Among 13 crystals of space group R-3m, one is sought whose longitudinal speed of sound equals 4.133 km/s, to within 0.070 km/s. Candidates are calculated one after another with EAM, using LAMMPS 22 Jul 2025. For all candidates, the mean atomic mass is available beforehand and appears in the table that follows.

```
candidate  mean atomic mass (u)
Al7Ag                     37.09
CoNiCu2                   61.18
Ag4Pt                    125.31
Ti2Co3Ag                  63.40
Fe2NiPt                   91.37
Ta7Cu6                   126.76
Fe2CoNi                   57.33
Co2Cu3                    61.70
ZrAg                      99.55
Cu6Au                     82.61
Co2Ag3                    88.30
Co2Au3                   141.76
NiAgPt2                  139.18
```

Prior results for crystals of space group R-3m suggest that the longitudinal speed of sound is mostly lower where the mean atomic mass is higher, and the search makes use of this relation.

For Ag4Pt, the first candidate, the longitudinal speed of sound is found to be 3.682 km/s.

Since the value falls short of the target, the search turns to a crystal with a lower mean atomic mass, namely Fe2NiPt (91.37 u). The result is 4.124 km/s.

The value lies within the tolerance of the target, and the crystal sought has been identified after two runs.